Finding a wanted band gap among crystals of three elements

We search 14 crystals of three elements for one with a band gap of 3.98 eV, within 0.20 eV. Each candidate is calculated in turn with HSE06 in VASP 6.6.1. The crystal structures were relaxed beforehand with r2SCAN. For guidance, the table below gives the known mean atomic mass of each candidate.

```
candidate,mean atomic mass (u)
HfSi2C3 (P6_3mc),45.1
Al3GaC3 (Pm),26.7
GaIn3As4 (R3m),89.2
Zn3TeSe2 (P-3m1),80.3
SrCu2As2 (P-3m1),72.9
In3As2P (Cmc2_1),87.5
NaV2O5 (Pmmn),25.6
AlGa2N3 (Immm),34.7
BaSrO2 (P4/mmm),64.2
CaSnO3 (cubic perovskite),41.4
Al2Ge2O7 (C2/c),28.3
ZrTiO4 (P2/c),33.8
MgZnS2 (I-42d),38.5
Mg2Cd3Te5 (R3m),102.4
```

In earlier results for crystals of three elements, a higher mean atomic mass usually came with a smaller band gap. The search makes use of this.

First we calculate BaSrO2 and obtain 3.60 eV.

Too low, so we pick a lower mean atomic mass. For CaSnO3, with 41.4 u, we get 3.48 eV.

With CaSnO3, we moved away from the target, which the rule of thumb did not predict. The mean atomic mass alone does not decide the outcome. The search continues. We need a higher value, so we choose ZrTiO4 with its lower mean atomic mass of 33.8 u. It gives 4.66 eV.

From the last two results, a linear estimate suggests a mean atomic mass of about 38.2 u. We take MgZnS2, the nearest remaining crystal at 38.5 u, and get 3.94 eV.

The search ends here, since this crystal is the one sought.